At which strain along [0001] under uniaxial stress does the transverse strain of La2SO2 (P-3m1) reach 0.7 %, within 0.1 %? This was determined by PBEsol calculations in VASP 6.6.1. Runs can be carried out at -2.4, -1.2, +1.2 and +2.4 % and at no other settings.

Starting at +2.4 %, the calculation returns −0.7 %. The result up to this point is too low. Given that a crystal that is stretched in one direction usually shrinks across it, the setting +1.2 % is taken next, and it gives −0.3 %.

Continuing beyond the last setting to −1.2 % gives 0.4 %, as the previous step had not gone far enough. Fitting a straight line to the two most recent points suggests about −2.2 %. The closest setting that can be used is −2.4 %, where the result is 0.7 %. This agrees with the target of 0.7 % within the tolerance, and the search ends after four runs.